## Biaxial strain in the (110) plane as a means of setting the band gap of Rb2Se (antifluorite)

The question taken up next concerns Rb2Se (antifluorite): which biaxial strain in the (110) plane gives it a band gap of 1.867 eV, to within 0.005 eV? It is settled by calculations with PBE+D3(BJ) in CP2K. Calculations are available at 0, +0.8, +1.6 and +2.4 % and at no other settings.

A first calculation is made at 0 % and returns 1.972 eV. Too high a value from the first run, made at the end of the available range, leaves only one direction open. The next run therefore uses +0.8 % and gives 1.938 eV.

A straight line through the last two runs reaches the target at about +2.47 %. The nearest available setting is +2.4 %, which gives 1.864 eV. That is close enough to the target of 1.867 eV, so no further run is needed.